Among 15 crystals of space group P6_3mc, I look for one whose maximum zone-centre phonon frequency without LO shift is 206.88 cm⁻¹ within 40.00 cm⁻¹. Each candidate gets its own MACE-MPA-0 calculation in MACE 0.3.16.

Earlier calculations provide the mean nearest-neighbour distance for all candidates, as follows.

```json
[
  {"candidate": "LaAuPb", "mean nearest-neighbour distance (Å)": 3.01},
  {"candidate": "Li6MgO4", "mean nearest-neighbour distance (Å)": 1.92},
  {"candidate": "SnC", "mean nearest-neighbour distance (Å)": 2.19},
  {"candidate": "Ti2AlN3", "mean nearest-neighbour distance (Å)": 1.94},
  {"candidate": "MgIn2SbP", "mean nearest-neighbour distance (Å)": 2.77},
  {"candidate": "CuSeCN", "mean nearest-neighbour distance (Å)": 1.52},
  {"candidate": "CoAgO2", "mean nearest-neighbour distance (Å)": 2.11},
  {"candidate": "HgCdTe2", "mean nearest-neighbour distance (Å)": 2.88},
  {"candidate": "SiC", "mean nearest-neighbour distance (Å)": 1.90},
  {"candidate": "Zn2CuO3", "mean nearest-neighbour distance (Å)": 1.98},
  {"candidate": "ZnS", "mean nearest-neighbour distance (Å)": 2.36},
  {"candidate": "GeC", "mean nearest-neighbour distance (Å)": 2.00},
  {"candidate": "SiGe6O8", "mean nearest-neighbour distance (Å)": 1.84},
  {"candidate": "AlIn2N3", "mean nearest-neighbour distance (Å)": 2.03},
  {"candidate": "SnSiO4", "mean nearest-neighbour distance (Å)": 1.67}
]
```

For crystals of space group P6_3mc, earlier results link a larger mean nearest-neighbour distance to a lower value of maximum zone-centre phonon frequency without LO shift in most cases. I pick candidates with this in mind.

The first candidate is CoAgO2, with a maximum zone-centre phonon frequency without LO shift of 476.62 cm⁻¹. Too high, so I move to a larger mean nearest-neighbour distance and pick ZnS (2.36 Å). The result is 315.11 cm⁻¹. Above the target. A crystal with a larger mean nearest-neighbour distance comes next, MgIn2SbP with 2.77 Å, giving 206.01 cm⁻¹. That matches the target of 206.88 cm⁻¹ within the tolerance, and I stop after three runs.